Out of 12 crystals of four elements, I want one whose effective electron mass comes to 0.35 mₑ within 0.02 mₑ. The calculations use PBEsol in ABINIT 10.8.3, and I do them for one candidate at a time.

From earlier calculations I already have the minimum direct gap of every candidate. They are listed here.

| candidate | structure | minimum direct gap (eV) |
|---|---|---|
| BaCaAsI | Pmm2 | 0.9 |
| LiMgBO3 | C2/c | 4.6 |
| SrPb2P2O8 | R-3m | 4.0 |
| Li2SnTeO6 | R3 | 2.0 |
| ZrAl2PbO6 | P4/mmm | 2.7 |
| LaLuAl2O6 | I-42m | 3.8 |
| AlGaIn2S6 | P-6m2 | 0.4 |
| BaSrHf2O6 | P4/mmm | 3.7 |
| GeSnSeS3 | P1 | 1.7 |
| ZrSi2GeO8 | Imm2 | 2.6 |
| Al2GaSbP2 | Cm | 0.7 |
| AlGaInAs3 | Cm | 0.5 |

My choice follows a trend from earlier results for crystals of four elements: a larger minimum direct gap mostly means a larger effective electron mass.

1. First run: LiMgBO3, giving 0.53 mₑ.
2. That is too high, so the next candidate should have a smaller minimum direct gap. I chose BaSrHf2O6, whose minimum direct gap is 3.7 eV. It gives 0.46 mₑ.
3. A linear estimate from the last two results points to a minimum direct gap near 2.3 eV. The closest remaining crystal is Li2SnTeO6, at 2.0 eV, which gives 0.47 mₑ.
4. With Li2SnTeO6 the result moved away from the target. So minimum direct gap alone does not settle it, and I continue. Since the result is above the target, I picked a crystal with a smaller minimum direct gap: Al2GaSbP2, at 0.7 eV. It gives 0.34 mₑ.

The result meets the target value 0.35 mₑ, so this is the crystal I was looking for.